This search asks which of 9 point defects in crystals that contain nitrogen has a change in volume per atom of 1.456 % to within 0.200 %. Candidates are calculated one by one with PET-OMAD-S+D3(BJ), using UPET. Earlier calculations give the distance to the site's neighbours for every candidate, as listed here.

| candidate | crystal structure | defect | mean distance to neighbours (Å) |
|---|---|---|---|
| Sc7AlN8 | C2/m | S-doped, cell of 32 atoms | 2.3690 |
| ZnGaNO | Pca2_1 | Ge-doped, cell of 32 atoms | 1.8543 |
| AlGa6InN8 | P-42m | 6.25% C | 1.9809 |
| Sc2Al2In3N7 | R3m | 4.76% O | 2.2600 |
| ScAlIn2N4 | Pm | 25% O | 2.1506 |
| InAlN2 | P3m1 | Si-doped, cell of 36 atoms | 1.7733 |
| Al2GaN3 | P3m1 | In-doped, cell of 48 atoms | 2.0741 |
| YN | rock salt | Ti-doped, cell of 32 atoms | 2.2638 |
| YGa3N4 | P3m1 | Si-doped, cell of 32 atoms | 1.8086 |

Among point defects in crystals that contain nitrogen, a larger distance to the site's neighbours has in earlier results mostly gone with a larger change in volume per atom, and we use this to pick the next candidate. The search begins with S-doped Sc7AlN8. Its calculated change in volume per atom is 3.152 %. We need a lower value, so we choose ScAlIn2N4 with 25% O with its smaller distance to the site's neighbours of 2.1506 Å. It gives 1.304 %. The search ends here, since this crystal is the one sought.